# Finding the share of N replaced by P at which GaN (zinc blende) reaches a target mean nearest-neighbour distance

This section seeks the share of N replaced by P that brings the mean nearest-neighbour distance of GaN (zinc blende) to 2.2340 Å, within 0.0400 Å. The calculations are done with PET-MAD-S 1.6+D3(BJ) in UPET 0.3.1. Only the settings 0, 25, 62.5, 75 and 100 % were available for the runs.

The first run, at 0 %, gives 1.9416 Å.
Because the opening run already used the outermost setting and came out too low, the search could move in one direction only. The next run used 62.5 %, with the result 2.1087 Å.
Although the last step moved toward the target, it fell short, and 75 % is tried next, giving 2.1530 Å.
A straight line through the last two runs reaches the target at about 98 %. The nearest available setting is 100 %, and it gives 2.3475 Å.
The search ends without a match. Between 75 % and 100 %, which are neighbours among the available settings, the result passes the target of 2.2340 Å, yet both values stay outside the tolerance. Of the two, 75 % comes closest, at 2.1530 Å, and linear interpolation places the target near 85 %.